Exercise: a search through crystals that contain carbon for a chosen Young's modulus

We have 12 crystals that contain carbon and want the one with a Young's modulus of 204 GPa, allowing 8 GPa. The Young's modulus is calculated with PET-MAD-S 1.6 in UPET 0.3.1 for one candidate at a time.

From earlier calculations we already know the volume per atom of every candidate. Here they are:

| candidate | structure | volume per atom (Å³) |
|---|---|---|
| Ti2MoSi2C5 | R3m | 11.9 |
| Zr2Nb2C3N | R-3m | 12.0 |
| HfSnC2 | P-4m2 | 16.0 |
| LuAl3C3 | P6_3/mmc | 12.1 |
| HfTiCN | Cm | 11.0 |
| Sc3GaC | Pm-3m | 17.7 |
| Si2GeSnC2 | I-4m2 | 15.3 |
| TiV2C3 | P-3m1 | 9.3 |
| Hf3Ta2NbC6 | C2/m | 11.7 |
| Hf2TiCN2 | Pm | 11.3 |
| Hf2TaSi3C6 | P3m1 | 12.8 |
| ZrTa2SiC4 | P3m1 | 13.7 |

Among crystals that contain carbon, earlier results show the Young's modulus mostly falling as the volume per atom rises: a larger volume per atom usually means a lower Young's modulus. This guides the search.

1. First we calculate HfSnC2 and obtain 145 GPa.
2. The value is too low, so we choose ZrTa2SiC4, which has a smaller volume per atom of 13.7 Å³. The calculation gives 222 GPa.
3. We need a lower result, which points to a larger volume per atom. Si2GeSnC2, with 15.3 Å³, gives 208 GPa.

That meets the target of 204 GPa within the tolerance, so this is the crystal we wanted.